Biaxial strain in the (001) plane as a control parameter for the density of Pb6Te3Se2S (C2/m)

The aim was to identify the biaxial strain in the (001) plane at which Pb6Te3Se2S (C2/m) has a density of 8.09 g/cm³, within 0.01 g/cm³. To this end, PET-OMAD-S calculations were carried out with UPET. Runs can be performed only at the settings 0, +1.2, +2.4 and +3.6 %, and no intermediate values are accessible.

A first run at +2.4 % gave 8.15 g/cm³. The value obtained so far was too high. Since stretching a crystal usually lowers its density, the search moved to +3.6 %, which gave 8.09 g/cm³. The target of 8.09 g/cm³ is thus met within the tolerance, and the search was concluded after two runs.